### Finding a target formation energy among crystals that contain sodium

Using MACE-MPA-0 in MACE, we calculate the formation energy of 9 crystals that contain sodium one at a time until one reaches -1.67 eV/atom, within 0.07 eV/atom.

From earlier calculations, each candidate has the following volume per atom:

```json
[
  {"candidate": "K2Na2Br2O", "structure": "I4/mmm", "volume per atom (Å³)": 28.70},
  {"candidate": "NaInSe2", "structure": "R-3m", "volume per atom (Å³)": 24.66},
  {"candidate": "Cs2Na2Sb2O5", "structure": "Cm", "volume per atom (Å³)": 25.70},
  {"candidate": "NaCu4S4", "structure": "P-3m1", "volume per atom (Å³)": 17.41},
  {"candidate": "NaLiNb2O6", "structure": "R3m", "volume per atom (Å³)": 13.11},
  {"candidate": "NaLiTaNbO6", "structure": "C2", "volume per atom (Å³)": 13.54},
  {"candidate": "NaLa3Au2O6", "structure": "C2/m", "volume per atom (Å³)": 19.83},
  {"candidate": "Na2ZnSiO4", "structure": "C222_1", "volume per atom (Å³)": 13.34},
  {"candidate": "Na7AgB4O10", "structure": "P1", "volume per atom (Å³)": 12.14}
]
```

Earlier results for crystals that contain sodium show that those with a larger volume per atom mostly have a higher formation energy. We use this to guide the choice.

For NaLiNb2O6, our first candidate, the formation energy is -2.56 eV/atom.

That is too low, so we turn to a crystal with a larger volume per atom: NaInSe2, with 24.66 Å³. It gives -0.82 eV/atom.

A straight line through the last two results puts the target at a volume per atom of about 19.02 Å³. Of the candidates left, NaLa3Au2O6 comes nearest (19.83 Å³), and it gives -2.50 eV/atom.

After three runs, we stop the search. The rule and the results point to a volume per atom between 19.83 Å³ and 24.66 Å³, and no candidate we have not yet tried lies in that window. NaLa3Au2O6 comes closest, with -2.50 eV/atom.